### Locating the target shear modulus in a screen of crystals of space group I-4m2 that contain nitrogen

The task is to find, among 11 crystals of space group I-4m2 that contain nitrogen, one with a shear modulus of 124 GPa within 4 GPa. The shear modulus is calculated with PBEsol in the unnamed plane-wave code, candidate by candidate.

The table lists the formation energy of each candidate as obtained in earlier calculations.

\begin{tabular}{lr}
\hline
candidate & formation energy (eV/atom) \\
\hline
Hf2TiNbN4 & -1.7001 \\
Zr2HfAlN4 & -1.6317 \\
Zr2HfTiN4 & -1.8792 \\
AlGa2In2N5 & -0.4733 \\
TiMoN & -0.9456 \\
Zr2Mo2CN & -0.5481 \\
Ta2Mo2CN & -0.5119 \\
ZrHf2TaN4 & -1.6836 \\
Hf2TiTaN4 & -1.6790 \\
ZrTiNb2N4 & -1.5296 \\
GaIn2As2N & -0.0338 \\
\hline
\end{tabular}

In earlier results for crystals of space group I-4m2 that contain nitrogen, the shear modulus is mostly lower where the formation energy is higher. This is used to pick candidates. The first candidate is GaIn2As2N, with a shear modulus of 34 GPa. Below target. The next candidate, ZrTiNb2N4, has a lower formation energy of -1.5296 eV/atom and gives 160 GPa. A straight line through the last two results puts the target at a formation energy of about -1.1022 eV/atom. Of the remaining candidates, TiMoN comes nearest (-0.9456 eV/atom) and gives 121 GPa. The target of 124 GPa is met, and the search ends with this crystal.